## Finding the biaxial strain in the (10-10) plane at which Nb3Co3SiGe2 (P-62m) reaches a target net spin moment per atom

We search for the biaxial strain in the (10-10) plane at which the net spin moment per atom of Nb3Co3SiGe2 (P-62m) equals 0.147 μB within 0.005 μB, using PBEsol in VASP. Runs can only be done at -3, -2, -1 and 0 %. Nothing in between is available.

Starting at 0 %, the calculation returns 0.159 μB. With the first run at an extreme setting giving too high a value, there was only one way to go, and -2 % was run next, giving 0.109 μB. With the target bracketed by -2 % and 0 %, the next setting is -1 %. The result is 0.145 μB. This lies within the tolerance, and the search ends.